### Search over biaxial strain in the (0001) plane for a set minimum direct gap in YAlGaInO6 (R3)

For YAlGaInO6 (R3), the question is which biaxial strain in the (0001) plane gives a minimum direct gap of 3.393 eV, to within 0.020 eV. It is answered with r2SCAN calculations in VASP. No settings other than -0.5, 0, +0.5 and +1 % are available for calculation.

A first run at 0 % yields 3.598 eV. Too high, but a single run cannot show which way to go. A second run at -0.5 % gives 3.709 eV. By a linear estimate the target lies at about +0.92 %. The nearest setting is +1 %, and it returns 3.381 eV. The result is close enough to the target, and no further runs are needed.